**Search over strain along the line at right angles to a shortest lattice vector under uniaxial stress for a chosen mean nearest-neighbour distance of WMoTeSe3 (single layer)**

At which strain along the line at right angles to a shortest lattice vector under uniaxial stress does the mean nearest-neighbour distance of WMoTeSe3 (single layer) reach 2.5772 Å, within 0.0002 Å? I answer this with PBE calculations in GPAW 26.7.0. Only the following settings can be used for a run: -0.75, 0, +0.75 and +1.5 %.

The run at 0 % comes first and gives 2.5744 Å. At this point the result was too low. It is known that stretching a crystal usually moves its atoms apart, so the next run used +1.5 % and gave 2.5778 Å.

I choose +0.75 %, between 0 % and +1.5 %, because the target lies between their results. This gives 2.5772 Å. With that, the target is met and no further runs are needed.

The following table gives the complete sequence of runs, in the order I ran them.

| strain (%) | mean nearest-neighbour distance (Å) |
|---|---|
| 0 | 2.5744 |
| 1.5 | 2.5778 |
| 0.75 | 2.5772 |